Here we search for the share of In replaced by Au that gives In5Ni6Cu (Pmm2) a lattice parameter c of 8.5943 Å, with a tolerance of 0.0040 Å, by running PBEsol calculations in VASP. Runs are available at 0, 40, 60, 80 and 100 % and at no other settings.

The first run, at 40 %, gives 8.7283 Å.

That is too high. With one run we cannot yet tell which way to go, so we try 60 % next and get 8.6862 Å.

The last step went the right way but not far enough, so we go further, to 80 %. This gives 8.6034 Å.

Since the last step helped but fell short, the next run is at 100 %, further along. It gives 8.5936 Å.

This lies within the tolerance, so we are done.

If we interpolate between our runs, the setting that gives exactly 8.5943 Å is about 98.6 %.